Finding a crystal with a set longitudinal speed of sound among crystals of space group P-6m2

For 9 crystals of space group P-6m2, LDA calculations in CP2K 2026.2 determine the longitudinal speed of sound one crystal at a time until one matches 6.29 km/s within 0.10 km/s. The following table lists the mean nearest-neighbour distance for each candidate, taken from earlier calculations.

```
candidate  mean nearest-neighbour distance (Å)
SiSn                                      2.45
CaScSiH                                   2.33
ZrMoN2                                    2.17
ScAlBi2O6                                 2.03
ScAlIn2O6                                 1.99
Cr3Ge2                                    2.29
SiC                                       1.74
Fe3Ge2                                    2.32
LaAlGa                                    2.75
```

For crystals of space group P-6m2, earlier results link a larger mean nearest-neighbour distance to a lower longitudinal speed of sound in most cases, and the choice of the next candidate follows this trend. First, we calculate ZrMoN2 and obtain 7.81 km/s. Since the value is too high, we move to a larger mean nearest-neighbour distance and calculate CaScSiH (2.33 Å), which yields 6.27 km/s. This is the crystal the search looks for, so the search stops.